The task is to find the biaxial strain in the (001) plane that gives BaTiO3 (cubic perovskite) a density of 5.79 g/cm³, to within 0.01 g/cm³. The runs use revPBE in SIESTA 5.4.2. Calculations are available only at the following settings: -1.6, -0.8, 0, +0.8 and +1.6 %.

We start at 0 % and obtain 5.84 g/cm³. So far the result is too high. It is known that stretching a crystal usually lowers its density. The search therefore continues with +1.6 % and obtains 5.73 g/cm³. Drawing a straight line through the last two results puts the target near +0.73 %. At the nearest setting, +0.8 %, the result is 5.79 g/cm³. With this value inside the tolerance, no further runs are needed.